**Finding a crystal with a given electron affinity among films that contain nitrogen**

We look for a crystal among 8 films that contain nitrogen whose electron affinity is 2.99 eV, to within 0.04 eV. Candidates are calculated one by one with PW91 in Quantum ESPRESSO. All crystal structures were first relaxed with PBE, and the calculations were then done on those structures.

We already have the band gap of every candidate from earlier calculations. These values are:

```
candidate       crystal structure                     film  band gap (eV)
LuScN2(001)                     –  10 Å, Sc at the surface          0.344
MgSiN2(110)                 I-42d                    4.9 Å          1.986
In2PN(11-20)                 P3m1                    7.8 Å          0.631
NbN(110)                   I4_1md                    5.1 Å          0.146
Si3N4(0001)                P6_3/m                    7.3 Å          1.853
LuN(001)                        –  10 Å, Lu at the surface          0.356
Sc2AlN3(10-10)              P-3m1                    8.1 Å          0.783
Sc5AlN6(100)                 C2/m                   14.2 Å          0.222
```

For films that contain nitrogen, earlier results suggest that a larger band gap usually comes with a larger electron affinity, and the search follows this.

We start with Sc2AlN3(10-10). Its electron affinity is 3.17 eV. The result lies above the target, so the search moves to a smaller band gap. In2PN(11-20), at 0.631 eV, gives 4.66 eV. With In2PN(11-20) the value moved the wrong way, despite its band gap. Other factors matter too, and the search goes on. Since the result exceeds the target, the next choice is NbN(110), whose band gap of 0.146 eV is smaller. It yields 2.90 eV. A linear estimate from the last two results points to a band gap of about 0.171 eV. The closest candidate left is Sc5AlN6(100), at 0.222 eV. It gives 2.97 eV. This crystal meets the target of 2.99 eV, and the search stops after four runs.